In this example we want to find the biaxial strain in the (111) plane at which the mean nearest-neighbour distance of KTaO3 (cubic perovskite) comes to 2.1680 Å, within 0.0007 Å. We answer this with calculations using r2SCAN in VASP. Only 0, +0.8, +1.6 and +2.4 % are available as settings for the runs, and any answer must be chosen from among them.

We begin with a first run at 0 %, which gives 2.1635 Å. Because the current value is too low, we need to push it the other way. Here a basic physical fact helps: stretching a crystal usually moves its atoms apart. Following it, we choose +0.8 % and obtain 2.1679 Å. This is close enough to 2.1680 Å to count as a match, so no further runs are needed. In total we made two runs.